## Selection by minimum direct gap among crystals of three elements

Among 10 crystals of three elements, a crystal with a minimum direct gap of 0.380 eV is sought, within a tolerance of 0.040 eV. Each candidate is calculated in turn, with revPBE in FLEUR MaX-R8.1. The geometries were not relaxed in these calculations but taken from an earlier relaxation with rev-vdW-DF2. As a guide, the mean atomic mass of each candidate is tabulated below.

| candidate | structure | mean atomic mass (u) |
|---|---|---|
| GeBi4Te7 | P-3m1 | 150 |
| CdBi4Te7 | P-3m1 | 153 |
| Hf3Se2S4 | P3m1 | 91 |
| Pb2TeSe | P4/mmm | 155 |
| CdGe2I6 | P-3m1 | 113 |
| CrWSe4 | P-6m2 | 92 |
| PbBi4Te7 | P-3m1 | 161 |
| ZrHfSe4 | P-3m1 | 98 |
| Sn3Se2S4 | P3m1 | 71 |
| ZrSnSe4 | P-3m1 | 88 |

In earlier work on crystals of three elements, crystals with a higher mean atomic mass have mostly shown a smaller minimum direct gap. The next candidate is chosen with this in mind.

For ZrHfSe4, the first candidate, the calculation gave 1.087 eV. The result exceeds the target. The next candidate is therefore GeBi4Te7, whose mean atomic mass is higher at 150 u. Its result was 0.457 eV. The straight line through the two latest results met the target at a mean atomic mass of about 156 u, and Pb2TeSe, at 155 u, was the nearest candidate left. It gave 0.214 eV. As the value is too low, the search moved to a lower mean atomic mass, choosing CdBi4Te7 (153 u). The calculation gave 0.372 eV. This identifies the crystal in question, and no further candidates were examined.